Target: a Young's modulus of 58.5 GPa, with a tolerance of 2.0 GPa, from a pool of 13 crystals of space group Cm that contain arsenic. We calculate candidates one by one with PET-OMat-S+D3(BJ) in UPET. Earlier calculations give the formation energy of each candidate. The table below lists them.

| candidate | formation energy (eV/atom) |
|---|---|
| As4P3I3 | −0.059 |
| Al4In8SbAsP10 | −0.266 |
| AlGaIn4As3P3 | −0.231 |
| Ga3SbAsP | −0.225 |
| AsPTeSe2 | −0.020 |
| Al2Ga5InAs8 | −0.290 |
| AlGa4As5 | −0.314 |
| Al7InSb4As2P2 | −0.211 |
| Al2InSb2As | −0.124 |
| In3SbAs2 | −0.109 |
| AlGaInAs3 | −0.269 |
| Al2In4SbAs5 | −0.172 |
| AlGa2AsP2 | −0.416 |

In earlier results for crystals of space group Cm that contain arsenic, the Young's modulus was mostly lower where the formation energy was higher. This tells us which candidate to try next. For Al7InSb4As2P2, the first candidate, the Young's modulus is 82.1 GPa. Since that is too high, we choose In3SbAs2, with a higher formation energy of −0.109 eV/atom, and obtain 57.4 GPa. That is close enough to 58.5 GPa. This crystal is the answer, and the search took two runs.